Calculations with SevenNet-0 in SevenNet 0.13.0 were run on 10 crystals of two elements, one at a time, to find one whose maximum zone-centre phonon frequency without LO shift reached 252 cm⁻¹ within 20 cm⁻¹.

Candidates, with their mean atomic mass already known:

```
candidate    structure  mean atomic mass (u)
MoP2              C2/m                 52.63
Ni5Cu3            R-3m                 60.51
BaSi2           P6/mmm                 64.50
Sn3Bi            I-42d                141.28
MgO2              Pa-3                 18.77
Si7Sn            P-4m2                 39.41
IrRu6            P-3m1                114.09
Si7C3             Imm2                 23.26
MgCu2      cubic Laves                 50.47
Si3Ge           Pmn2_1                 39.22
```

Among crystals of two elements, a higher mean atomic mass had mostly gone with a lower maximum zone-centre phonon frequency without LO shift in earlier results. The search was steered by this.

The search began with MgO2. Result: 741 cm⁻¹.

Since the value was too high, the next candidate needed a higher mean atomic mass. IrRu6, at 114.09 u, was run and gave 244 cm⁻¹.

Its result lay within the tolerance, so this was the crystal looked for. The search ended after two runs.